# Selecting from crystals of two elements a crystal of given minimum direct gap

The task is to find one of 11 crystals of two elements whose minimum direct gap is 6.838 eV, within 0.200 eV. The minimum direct gap is obtained from calculations with PW91 in GPAW, made for a single candidate at a time. Before these calculations were made, the structures had been relaxed with a different method, PBE. The candidates are listed below together with their mean atomic mass, which is known already.

| candidate | structure | mean atomic mass (u) |
|---|---|---|
| SiSn | C2/c | 73.40 |
| AlN | wurtzite | 20.49 |
| Ag2S | Pn-3m | 82.60 |
| In2O3 | R-3c | 55.53 |
| ZnTe | wurtzite | 96.49 |
| Si3N4 | P6_3/m | 20.04 |
| Ga2O3 | C2/m | 37.49 |
| Lu2O3 | P-3m1 | 79.59 |
| SnC | P6_3mc | 65.36 |
| B6As | R-3m | 19.97 |
| CO2 | P4_12_12 | 14.67 |

Earlier results for crystals of two elements show that those with a higher mean atomic mass mostly have a smaller minimum direct gap. This guides the choice among the candidates. For the first candidate, Ga2O3, the minimum direct gap is found to be 1.884 eV. This is too low, so a crystal with a lower mean atomic mass comes next: CO2, whose mean atomic mass is 14.67 u. It gives 6.808 eV. The value lies within the tolerance, so this is the crystal the search was meant to find.